For HfPtSe3S (single layer), the aim is a band gap of 0.744 eV within 0.010 eV. The biaxial strain in its plane is varied, and each setting is calculated with PBEsol in VASP. The calculations are restricted to the following settings: 0, +1, +2 and +3 %.

The first run, at 0 %, gives 0.573 eV. With the first run at the extreme setting and its value too low, there is no room to move outward. The search proceeds with +2 % and obtains 0.708 eV. A straight line through the last two runs reaches the target at about +2.5 %. The nearest available setting is +3 %, which gives 0.764 eV. The target of 0.744 eV lies between the results for +2 % and +3 %. These are neighbouring settings, and neither is within the tolerance, so the search stops without a match. Of the two, +3 % is closer, at 0.764 eV. Drawing a straight line between the results, the target would be reached at about +2.6 %.